Adjusting the share of Si replaced by Sn to reach a target maximum gap near the Fermi level in ZnSiO3 (R-3)

For ZnSiO3 (R-3), a maximum gap near the Fermi level of 5.933 eV is wanted, with a tolerance of 0.050 eV. The share of Si replaced by Sn is changed from run to run, and the maximum gap near the Fermi level is calculated each time with HSE06 in the unnamed plane-wave code. It should be kept in mind that runs are possible at 0, 7.14, 12.5 and 25 % and at no other settings.

The first run is made at 25 %, and a value of 4.975 eV is obtained.
The first run was made at an end of the range, and the value obtained was too low. Only the settings on one side therefore remain, so 12.5 % is tried next. It gives 5.330 eV.
The direction of the last step was correct, but a larger change is needed. The calculation is therefore repeated at 0 %, and 5.928 eV is found.
The required accuracy has been reached, and the search is finished with three runs.

The runs are collected in the following table in the order in which they were carried out.

| share replaced (%) | max. gap near the Fermi level (eV) |
|---|---|
| 25 | 4.975 |
| 12.5 | 5.330 |
| 0 | 5.928 |